Searching among crystals that contain calcium for a prescribed transverse speed of sound

Which of 15 crystals that contain calcium has a transverse speed of sound of 3.266 km/s, within 0.100 km/s, is examined here with PET-OMAD-S in UPET, the transverse speed of sound being calculated for one candidate at a time. Known values of the mean atomic mass for the candidates are collected in the following table.

| candidate | structure | mean atomic mass (u) |
|---|---|---|
| CaZn2SbN | Pmmm | 61 |
| Ca2SbCl | P3m1 | 59 |
| Ca4In4SbAs3 | R3m | 81 |
| CaSi2 | P4_132 | 32 |
| CaSi2 | I4_1/amd | 32 |
| Ca6Bi3Br2Cl | P31m | 89 |
| Ca3CdHg2 | P-3m1 | 106 |
| CaCu2Pt3 | Cmmm | 125 |
| Ca4ZnCdN4 | Cmmm | 39 |
| CaZn2As2 | P-3m1 | 64 |
| Ca2GaSb | Amm2 | 68 |
| Ca2Si | Pnma | 36 |
| CaRu2P2 | I4/mmm | 61 |
| CaLa3 | Cu3Au type | 114 |
| Ca4S3O | Pm-3m | 34 |

Among crystals that contain calcium, a higher mean atomic mass has been found in earlier results to go mostly with a lower transverse speed of sound, and the selection was guided accordingly.

1. The first crystal examined is Ca4ZnCdN4, and its transverse speed of sound is 3.163 km/s.
2. This result is too low, so a crystal with a lower mean atomic mass is taken next: Ca2Si, with a mean atomic mass of 36 u. It gives 3.198 km/s.

This crystal meets the target within the tolerance and is thus the one being looked for.